**Which of the crystals with the rock-salt structure has the wanted minimum direct gap**

I search 9 crystals with the rock-salt structure for a minimum direct gap of 2.29 eV, within 0.10 eV. Each candidate gets its own WC calculation in FLEUR. I relaxed the crystal structures beforehand with PBE, a different method from the one behind these values.

I start from the known mean atomic mass of the candidates, listed here.

```
candidate  mean atomic mass (u)
PbSe                     143.09
NaCl                      29.22
MgO                       20.15
AgI                      117.39
CaS                       36.07
PbTe                     167.40
MgSe                      51.64
KBr                       59.50
TlBr                     142.14
```

I let earlier results for crystals with the rock-salt structure guide the choice. In those, the minimum direct gap is mostly smaller where the mean atomic mass is higher.

For PbTe, the first candidate, the minimum direct gap comes out at 0.74 eV.

That is too low, so I take a crystal with a lower mean atomic mass next: TlBr, whose mean atomic mass is 142.14 u. It gives 2.20 eV.

It falls within the tolerance, so this crystal is the one, found after two runs.